A formation energy of -2.17 eV/atom is wanted, within 0.09 eV/atom. The candidates are 12 crystals of space group R3m that contain oxygen. Each is calculated in turn, with LAK in VASP 6.6.1. For each candidate, mean nearest-neighbour distance has already been calculated. The results are given in the table.

```json
[
  {"candidate": "HfSnO3", "mean nearest-neighbour distance (Å)": 2.06},
  {"candidate": "ScBiO3", "mean nearest-neighbour distance (Å)": 2.15},
  {"candidate": "SrZrO3", "mean nearest-neighbour distance (Å)": 2.19},
  {"candidate": "Ga2O3", "mean nearest-neighbour distance (Å)": 1.96},
  {"candidate": "HfPbO3", "mean nearest-neighbour distance (Å)": 2.12},
  {"candidate": "HfTiPb2O6", "mean nearest-neighbour distance (Å)": 2.07},
  {"candidate": "ScZnInO4", "mean nearest-neighbour distance (Å)": 2.05},
  {"candidate": "VWCO", "mean nearest-neighbour distance (Å)": 2.11},
  {"candidate": "ScGaO3", "mean nearest-neighbour distance (Å)": 2.05},
  {"candidate": "NaGeNO", "mean nearest-neighbour distance (Å)": 1.88},
  {"candidate": "ScInO3", "mean nearest-neighbour distance (Å)": 2.11},
  {"candidate": "AlInCdO4", "mean nearest-neighbour distance (Å)": 2.01}
]
```

Among crystals of space group R3m that contain oxygen, a larger mean nearest-neighbour distance has mostly been found together with a lower formation energy. The choice of candidates is guided by this.

A first calculation is made for ScBiO3. It gives -2.51 eV/atom.

Too low a value is found. Next comes HfPbO3, whose mean nearest-neighbour distance is smaller, at 2.12 Å. The result is -2.96 eV/atom.

The result for HfPbO3 moved away from the target. This goes against the rule of thumb. So the mean nearest-neighbour distance is not all that counts. The search is continued. Since the value was below the target, the search moved to a smaller mean nearest-neighbour distance with ScZnInO4, at 2.05 Å, which gave -2.56 eV/atom.

From a straight line through the last two results, about 1.98 Å is expected for the mean nearest-neighbour distance. Ga2O3 is nearest among those left, with 1.96 Å. It gives -2.12 eV/atom.

This crystal is accordingly the one looked for, and no further crystals are examined.